Pressure as a control on the density of TaPb2BiO6 (Pmm2)

This search targets a density of 9.06 g/cm³, within 0.04 g/cm³, for TaPb2BiO6 (Pmm2). The variable is the pressure, and rev-vdW-DF2 calculations in VASP supply each value. Runs are available at 0, 1.5, 3 and 6 GPa and at no other settings.

A first run at 0 GPa returns 8.81 g/cm³.

The value so far is too low. Since pressure raises the density, the search moves to 3 GPa, which gives 9.27 g/cm³.

The linear estimate from the last two runs points to about 1.6 GPa. We run the nearest available setting, 1.5 GPa, and obtain 9.05 g/cm³.

This meets the target of 9.06 g/cm³ within the tolerance, so no further runs are needed.